The task for NaCl (rock salt) is to find the share of Na replaced by Li that brings its density to 2.21 g/cm³, within 0.01 g/cm³, using r2SCAN calculations in GPAW 26.7.0. We can run at 0, 25, 50, 75 and 100 %, with nothing in between.

The search starts at 50 %, which gives 2.13 g/cm³.

Below target so far. To find out which way to go, the next run is at 75 % and gives 2.11 g/cm³.

Since the value moved the wrong way, 0 %, on the other side, is tried next and gives 2.21 g/cm³.

Close enough to 2.21 g/cm³. Done after three runs.